Using SevenNet-0 in SevenNet, candidates from 15 crystals of space group Pm that contain oxygen are calculated one after another to find a maximum zone-centre phonon frequency without LO shift of 876.92 cm⁻¹, within 20.00 cm⁻¹.

For each candidate, the mean nearest-neighbour distance is already known from earlier calculations:

```
candidate,mean nearest-neighbour distance (Å)
La2LuAlO6,2.0335
Nb2VPO10,1.7696
In2SiGeO7,1.7730
La2LuScO6,2.2005
Mg3Cu5O8,1.9668
Mg3Cd5O8,2.0930
HfTiNb2O8,2.0160
CaZnCd2O4,2.1185
GdY3Ga4O12,2.0591
HfWO5,1.9305
HfSi2GeO8,1.8480
Mg3CdGe4O8,1.9352
Na2PNO6,1.5701
BaTiSO2,2.1582
Lu3InO6,2.1524
```

For crystals of space group Pm that contain oxygen, earlier results point to a link: a larger mean nearest-neighbour distance usually comes with a lower maximum zone-centre phonon frequency without LO shift. The search uses this as a guide. The first candidate is Mg3CdGe4O8, with a maximum zone-centre phonon frequency without LO shift of 665.34 cm⁻¹. The value lies below the target, so the search turns to a smaller mean nearest-neighbour distance and takes In2SiGeO7, at 1.7730 Å. This gives 953.89 cm⁻¹. Linear estimation from the last two results suggests a mean nearest-neighbour distance of about 1.8163 Å. With 1.8480 Å, HfSi2GeO8 is the nearest candidate left. It yields 869.51 cm⁻¹. With this result, the crystal sought has been found.